### Which share of Zr replaced by Ti gives Zr4HfN5 (Immm) the required bulk modulus

The task is to find the share of Zr replaced by Ti at which the bulk modulus of Zr4HfN5 (Immm) reaches 217 GPa, within 1 GPa. PET-MAD-S 1.6 calculations in UPET 0.3.1 provide the answer. We can run calculations only at 25, 50, 75 and 100 %.

A first calculation at 100 % returns 242 GPa. The search opens at the extreme end of the range, and the result there is too high. That leaves settings on one side only. We run 50 % next and obtain 226 GPa.

The straight line through the two latest runs hits the target at about 22 %. We take 25 %, the nearest setting, and obtain 217 GPa. The result lies within the tolerance, which ends the search after three runs.